**How to find the biaxial strain in the (001) plane that gives Sb2O3 (Pccn) a wanted band gap**

Our question is simple to state: what biaxial strain in the (001) plane brings the band gap of Sb2O3 (Pccn) to 2.098 eV, to within 0.020 eV? Calculations with PBE in CP2K 2026.2 will tell us. Before these calculations, the crystal structures had been relaxed with a different method, PBEsol. Runs are available at 0, +1.5, +3 and +4.5 % and at no other settings.

We start at 0 % and get 1.870 eV. The value from the first run, made at the end of the range, is too low. The remaining settings all lie on one side, so +1.5 % comes next. It yields 2.089 eV. That is within the tolerance, and no further runs are needed.